The search covers 15 single layers that contain oxygen and seeks an electron affinity of 3.0 eV, within 0.2 eV, using LDA in CP2K 2026.2 for one candidate after another. Earlier calculations provide the band gap of every candidate. The table shows these values.

```
candidate	band gap (eV)
MgSnO2	1.97
SnO2	2.76
BiClO	2.53
YBrO	4.73
Si2CO2	2.75
BiBrO	2.24
AlClO	6.12
LaBiS2O	0.75
CdMoSeO6	3.12
MoO3	1.20
CrBrO	0.36
CdBiClO2	3.10
LaIO	3.78
Ge3Sb2O9	4.23
Tl2O	0.61
```

Among single layers that contain oxygen, a larger band gap mostly goes with a smaller electron affinity, according to earlier results. The search uses this to choose candidates. The first candidate is MoO3. Its electron affinity is 7.5 eV. Too high. A candidate with a larger band gap follows, namely AlClO at 6.12 eV, and yields 1.8 eV. The last two results, joined by a straight line, point to a band gap of about 5.08 eV. YBrO (4.73 eV) lies nearest and gives 2.9 eV. The crystal therefore fits the target, which ends the search.